For NaN3 (C2/m), the thickness of a film with (100) faces required to bring the minimum direct gap to 4.19 eV, within 0.01 eV, was established by a series of PBEsol calculations with Quantum ESPRESSO 7.5. The available settings are restricted to 8.9, 11.8, 14.8 and 17.7 Å.

The search was started at 8.9 Å, where 4.31 eV was found. The first run sat at the edge of the available settings and exceeded the target. The search therefore moved inward to 14.8 Å, where the result was 4.10 eV. Since the target is bracketed by the runs at 8.9 Å and 14.8 Å, a run at 11.8 Å, between the two, was performed, yielding 4.19 eV. This is within the tolerance, and the search was therefore ended.